**Finding the pressure that gives Ge3SnSe2S2 (Imm2) a chosen lattice parameter b**

The question for Ge3SnSe2S2 (Imm2) is at which pressure its lattice parameter b reaches 5.71 Å, within 0.01 Å. We answer it with MACE-MPA-0 calculations in MACE. The calculations can only be run at the following settings: 0, 0.5, 1 and 2 GPa.

A first calculation at 2 GPa yields 5.64 Å.

As pressure usually shortens the lattice parameters, and the present value is too low, the search moves towards 1 GPa. With this setting we obtain 5.68 Å.

That step was not large enough, although the direction was correct. At 0.5 GPa, further along, the result is 5.72 Å.

This result is close enough to the target of 5.71 Å, and the search stops after three runs.

Interpolating between the calculated points gives about 0.625 GPa as the setting for exactly 5.71 Å.

The table below lists every run described above, in the order in which it was made.

```json
[
  {"pressure (GPa)": 2, "b (Å)": 5.64},
  {"pressure (GPa)": 1, "b (Å)": 5.68},
  {"pressure (GPa)": 0.5, "b (Å)": 5.72}
]
```